# Searching crystals of space group I-42m for a given elastic constant C33

Question: which of 12 crystals of space group I-42m has an elastic constant C33 of 153 GPa, within 4 GPa? The elastic constant C33 is calculated with SevenNet-0 in SevenNet 0.13.0, one candidate at a time.

Earlier calculations give the formation energy of each candidate:

| candidate | formation energy (eV/atom) |
|---|---|
| Mg2GaCuS4 | -0.98 |
| Li2CdSnS4 | -0.87 |
| Ag2HgSiTe4 | -0.13 |
| Zn2GaAgS4 | -0.65 |
| Ag2HgGeSe4 | -0.22 |
| Zr3HfS8 | -1.39 |
| Na2CaSiO4 | -2.45 |
| CaAg2SiO4 | -1.81 |
| Au2HgSiTe4 | -0.14 |
| TiZnCu2Se4 | -0.59 |
| ZnAg2GeS4 | -0.37 |
| ZnAg2PbS4 | -0.26 |

Since earlier results for crystals of space group I-42m mostly pair a higher formation energy with a lower elastic constant C33, the search is guided by the formation energy.

First candidate: Mg2GaCuS4, with 82 GPa.

To raise the result, the next crystal has a lower formation energy: CaAg2SiO4, -1.81 eV/atom, giving 171 GPa.

Drawing a straight line through the last two results gives a formation energy of about -1.64 eV/atom. The closest remaining crystal is Zr3HfS8, at -1.39 eV/atom, with 155 GPa.

This matches the target of 153 GPa, so this crystal is the one sought. The search ends after three runs.